**Screening crystals of three elements for a given maximum zone-centre phonon frequency without LO shift**

Among 14 crystals of three elements, one is sought whose maximum zone-centre phonon frequency without LO shift equals 577.9 cm⁻¹ to within 30.0 cm⁻¹. Calculations with PET-MAD-S 1.6 in UPET are made for a single candidate at a time. The candidates, with their previously known mean atomic masses, are these:

| candidate | structure | mean atomic mass (u) |
|---|---|---|
| GeSn5Se6 | C2/m | 95.0 |
| ScNbH2 | Pmmm | 35.0 |
| Sr2PH | P4/mmm | 51.8 |
| Y2InN3 | P-3m1 | 55.8 |
| HfPtGe | half-Heusler | 148.7 |
| SnPb4Se5 | I4/mmm | 134.2 |
| ZnPbP2 | P-4m2 | 83.6 |
| In3Sb2As | Imm2 | 110.5 |
| CuSnBi2 | Pm | 150.1 |
| TiNbMo2 | Heusler | 83.2 |
| WMo2N3 | P6_3/mmc | 69.6 |
| MgTiO3 | R-3 | 24.0 |
| MgCuAg | Imma | 65.2 |
| CaGa2Sb2 | R-3m | 84.6 |

For crystals of three elements, previous results indicate that the maximum zone-centre phonon frequency without LO shift is mostly lower where the mean atomic mass is higher, and the search makes use of this.

ZnPbP2 is taken first, and its maximum zone-centre phonon frequency without LO shift is 302.5 cm⁻¹.

The value falls short of the target, so the next candidate should have a lower mean atomic mass. Y2InN3, at 55.8 u, gives 577.0 cm⁻¹.

The result is within tolerance of the target, which identifies this as the crystal sought.